The strain along [001] under uniaxial stress that gives ZrTi2Pb3O9 (P4mm) a chosen density

The target is a density of 7.12 g/cm³ for ZrTi2Pb3O9 (P4mm), within 0.01 g/cm³. The setting to vary is strain along [001] under uniaxial stress. Each run uses MACE-MPA-0 in MACE 0.3.16. The settings at which a calculation may be performed are restricted to 0, +0.8, +1.6 and +2.4 %.

The first result is 7.05 g/cm³. It comes from the run at +2.4 %.

So far the result was too low. It is known that stretching a crystal usually lowers its density. That pointed to +0.8 % as the next setting. The run gave 7.12 g/cm³. This result is within the tolerance. In total the search used two runs.